### Sc2TeSe2 (R3m): the share of Se replaced by S that gives the wanted lattice parameter c

Calculations with rVV10 in the unnamed code are used to find the share of Se replaced by S at which Sc2TeSe2 (R3m) has a lattice parameter c of 9.629 Å, to within 0.020 Å. Calculations are available for 0, 25, 50, 75 and 100 % only.

The first calculation, at 50 %, results in 9.829 Å.

Too high a value is obtained, so a second run is made at 25 % to establish the direction. The result is 9.875 Å.

The direction was wrong, so the setting is changed to 100 %, on the opposite side. At 100 %, 9.639 Å is obtained.

This result lies within the tolerance, so no further runs are made.